Candidates for a given density of states near the Fermi level among crystals of space group C2/m

The question addressed is which of 9 crystals of space group C2/m has a density of states near the Fermi level of 0.63 states/eV per atom, within 0.01 states/eV per atom. The density of states near the Fermi level is calculated one candidate at a time with MS2 in VASP 6.6.1. All calculations were performed on structures previously relaxed with PBE. Each candidate is listed below with its mean atomic mass, which was known beforehand.

```
candidate   mean atomic mass (u)
TiW4                         157
NaIn                          69
CaHfRu4Ge4                    91
LaYRu4As4                     93
BaPd2As2                     100
Si2C                          23
LaYRu4Sb4                    112
LaYRu4P4                      76
Sr2ZrRuO6                     46
```

The selection is guided by a trend seen in earlier results for crystals of space group C2/m: where the mean atomic mass is higher, the density of states near the Fermi level is mostly higher as well.

A first calculation was made for NaIn, giving 0.44 states/eV per atom. Since the result was too low, LaYRu4Sb4 was chosen next for its higher mean atomic mass of 112 u. A value of 0.43 states/eV per atom was obtained. Contrary to the rule of thumb, LaYRu4Sb4 gave a value further from the target, which shows that the mean atomic mass does not decide the matter alone. The search was then continued. To bring the result up, a candidate with a higher mean atomic mass is needed. The next calculation is for TiW4, with a mean atomic mass of 157 u, and gives 0.63 states/eV per atom. With this result, the crystal sought is identified, and the search is stopped.